The goal is a crystal with a volume per atom of 10.964 Å³, within 0.900 Å³, from a pool of 10 crystals of space group I4/mmm. Calculations with r2SCAN, run in VASP, check the candidates one by one. For each candidate, the table below gives its mean atomic mass, which is known beforehand.

<table>
<tr><th>candidate</th><th>mean atomic mass (u)</th></tr>
<tr><td>CoNi3</td><td>59</td></tr>
<tr><td>CdPb2Te2Se</td><td>143</td></tr>
<tr><td>MgSc2O4</td><td>25</td></tr>
<tr><td>TiAu2</td><td>147</td></tr>
<tr><td>Ca4As2O</td><td>47</td></tr>
<tr><td>Ba2HfO4</td><td>74</td></tr>
<tr><td>TiTaAl2</td><td>71</td></tr>
<tr><td>ZrMn4Al8</td><td>41</td></tr>
<tr><td>Bi2Cl5F</td><td>77</td></tr>
<tr><td>Ta2S5</td><td>75</td></tr>
</table>

Within crystals of space group I4/mmm, earlier results link a higher mean atomic mass to a larger volume per atom in most cases. That link steers the choice.

The first candidate is ZrMn4Al8, with a volume per atom of 13.892 Å³.

The value is above the target, so the next choice is MgSc2O4, with a lower mean atomic mass of 25 u, and it gives 10.787 Å³.

The value lies within the tolerance, which makes this crystal the answer to the search.